Picking a crystal by its maximum zone-centre phonon frequency without LO shift from crystals that contain indium

We look for a maximum zone-centre phonon frequency without LO shift of 158 cm⁻¹, within 20 cm⁻¹, among 12 crystals that contain indium, calculating one candidate at a time with r2SCAN in the unnamed code.

Here are the candidates with their known mean atomic mass:

```
candidate          mean atomic mass (u)
Y2InCu3O6 (C2/m)                   48.3
NaIn (Fd-3m)                       68.9
ScIn3N4 (P-43m)                    55.7
InRuSn4 (I4/mcm)                  115.1
GaIn3P4 (R3m)                      67.3
In2O3 (Pbcn)                       55.5
Al2In4Sb5P (P3m1)                  96.1
Sc2GaInO6 (R3)                     37.0
CuInS2 (I-42d)                     60.6
In6As5N (P31m)                     89.8
AlGaInN3 (Cm)                      42.3
ScGaIn2O6 (P-6m2)                  44.0
```

For crystals that contain indium, earlier results suggest that the maximum zone-centre phonon frequency without LO shift is mostly lower when the mean atomic mass is higher. We let this guide the search. The first candidate is Al2In4Sb5P, with a maximum zone-centre phonon frequency without LO shift of 408 cm⁻¹. The result is above the target, so we move to a higher mean atomic mass. The crystal InRuSn4, at 115.1 u, gives 163 cm⁻¹. That matches 158 cm⁻¹ closely enough, and we have found our crystal.